**Search for the pressure that gives Rb2S (antifluorite) a target volume per atom**

Target: a volume per atom of 34.1 Å³ for Rb2S (antifluorite), within 0.4 Å³, reached by adjusting the pressure. Each run is an optB88-vdW calculation in SIESTA. Calculations are possible at 0, 1.5, 3 and 6 GPa and at no other setting.

At 0 GPa, the first result is 38.6 Å³.

So far the result is too high. It is known that pressure lowers the volume per atom. The next setting was therefore 3 GPa, which gave 34.2 Å³. With this, the target of 34.1 Å³ is matched within the tolerance. The search ends here.